Finding the biaxial strain in the (100) plane that gives Al2CoNi (P4/mmm) a set maximum zone-centre phonon frequency without LO shift

We want the biaxial strain in the (100) plane at which the maximum zone-centre phonon frequency without LO shift of Al2CoNi (P4/mmm) reaches 354.00 cm⁻¹, within 3.00 cm⁻¹. PET-OMAD-S calculations in UPET 0.3.1 answer this. Our data set gives results at -1.2, 0, +1.2 and +2.4 % only.

We begin with 0 %. This gives 372.51 cm⁻¹. This is above the target. We do not yet know the direction, so a second run at +2.4 % follows. It yields 347.81 cm⁻¹. The target lies between the results at 0 % and +2.4 %. So we try +1.2 %, between the two. It gives 361.13 cm⁻¹. No setting meets the target of 354.00 cm⁻¹. The settings +1.2 % and +2.4 % are neighbours, and the target lies between their results. Neither result falls within the tolerance. The closest is +2.4 %, with 347.81 cm⁻¹. A straight line between the two results reaches 354.00 cm⁻¹ at about +1.8 %.

The table below gives the runs in the sequence they were made.

```
strain (%)  max. phonon at Γ, no LO shift (cm⁻¹)
0                                         372.51
2.4                                       347.81
1.2                                       361.13
```